This experiment searches 9 crystals that contain zinc for a band gap of 1.89 eV, allowing 0.08 eV either way. Each candidate is calculated separately with HSE06, using VASP. Before these calculations, the crystal structures had been relaxed with r2SCAN. The mean atomic mass of each candidate is already known and is listed below.

<table>
<tr><th>candidate</th><th>structure</th><th>mean atomic mass (u)</th></tr>
<tr><td>KZnF3</td><td>cubic perovskite</td><td>32.29</td></tr>
<tr><td>ZnPbSeS</td><td>P4/mmm</td><td>95.90</td></tr>
<tr><td>BaSrZnP2</td><td>Cmc2_1</td><td>70.46</td></tr>
<tr><td>Zn2CdHg3Te6</td><td>Cm</td><td>134.21</td></tr>
<tr><td>MgZn5Cd2O8</td><td>Pm</td><td>44.00</td></tr>
<tr><td>Zn2GaAgSe4</td><td>I-42m</td><td>78.03</td></tr>
<tr><td>LiZnSb</td><td>half-Heusler</td><td>64.69</td></tr>
<tr><td>Zn4TeSe2S</td><td>Cm</td><td>72.39</td></tr>
<tr><td>Cu2ZnSnS4</td><td>Aem2</td><td>54.93</td></tr>
</table>

A guide for the search comes from earlier results for crystals that contain zinc. Within this group, a higher mean atomic mass mostly goes with a smaller band gap.

We start with Zn2CdHg3Te6. Its band gap comes out as 0.78 eV. The result lies below the target, which points to a lower mean atomic mass. The next candidate is Zn2GaAgSe4, with 78.03 u, and it gives 1.84 eV. The deviation is within the tolerance. The crystal sought has therefore been found after two runs.